### Identification of a crystal with a given net spin moment per atom among crystals of space group P-3m1

The aim is to identify, among 9 crystals of space group P-3m1, a crystal with a net spin moment per atom within 0.050 μB of 0.813 μB. The net spin moment per atom is obtained with PBEsol in GPAW 26.7.0 for a single candidate at a time. All structures used here were first relaxed with rev-vdW-DF2. Listed below is the density of states near the Fermi level of each candidate, as found in earlier calculations.

<table>
<tr><th>candidate</th><th>DOS within 0.2 eV of the Fermi level (states/eV per atom)</th></tr>
<tr><td>FeCl2</td><td>0.76</td></tr>
<tr><td>CrTe2</td><td>0.50</td></tr>
<tr><td>VSn2Se6</td><td>0.39</td></tr>
<tr><td>FeI2</td><td>1.46</td></tr>
<tr><td>Zr2VSe6</td><td>0.36</td></tr>
<tr><td>VPt2Se6</td><td>0.40</td></tr>
<tr><td>Hf2VSe6</td><td>0.30</td></tr>
<tr><td>HfVSe2S2</td><td>0.32</td></tr>
<tr><td>VSnSe2S2</td><td>0.28</td></tr>
</table>

Among crystals of space group P-3m1, a higher density of states near the Fermi level has generally gone together with a larger net spin moment per atom in earlier results, and the search makes use of this.

1. The first candidate is Hf2VSe6, for which the net spin moment per atom comes out as 0.122 μB.
2. A higher density of states near the Fermi level is called for, as the last value was too low. For FeCl2, with a density of states near the Fermi level of 0.76 states/eV per atom, the calculation gives 1.333 μB.
3. Drawing a straight line through the last two points, one expects the target at a density of states near the Fermi level of roughly 0.56 states/eV per atom. CrTe2, with 0.50 states/eV per atom, lies nearest to this and yields 0.810 μB.

This crystal therefore meets the requirement, and the search ends.